The aim is to find, among 14 crystals that contain tungsten, a crystal whose formation energy is -0.131 eV/atom within 0.030 eV/atom. We calculate one candidate after another, using PBEsol in the unnamed code. Before starting, we gather the mean nearest-neighbour distances of the candidates from earlier calculations, as shown in the table below.

| candidate | structure | mean nearest-neighbour distance (Å) |
|---|---|---|
| W2MoSi6 | Fmmm | 2.59 |
| TaWMoAs3 | P-6m2 | 2.55 |
| TaW7 | Cmmm | 2.73 |
| WSiGe2O8 | P3m1 | 1.70 |
| RuWMo2 | Heusler | 2.69 |
| ZrTiTa2W2 | Pmna | 2.73 |
| Hf3W3Sb2 | R32 | 2.70 |
| TiWSiC | Pmm2 | 2.28 |
| TiWN | P4/nmm | 2.13 |
| TiNbCo8W2 | P3m1 | 2.44 |
| TiAl2W5 | P-4m2 | 2.54 |
| Zr3W3C5 | Cm | 2.12 |
| HfTa2CrW2 | C2/m | 2.70 |
| V2W | I4/mmm | 2.61 |

Previous results for crystals that contain tungsten point to a simple trend, in which those with a larger mean nearest-neighbour distance mostly also have a higher formation energy. The choice of candidates follows this trend. For the first candidate, Hf3W3Sb2, the calculation gives -0.010 eV/atom. To bring the result down, we choose V2W, whose mean nearest-neighbour distance is smaller at 2.61 Å. The calculation gives -0.058 eV/atom. A linear estimate from the last two results places the target near a mean nearest-neighbour distance of 2.47 Å. The closest remaining candidate is TiNbCo8W2, at 2.44 Å, which gives -0.138 eV/atom. Its value matches the target of -0.131 eV/atom within the tolerance, so this is the crystal the search was meant to find.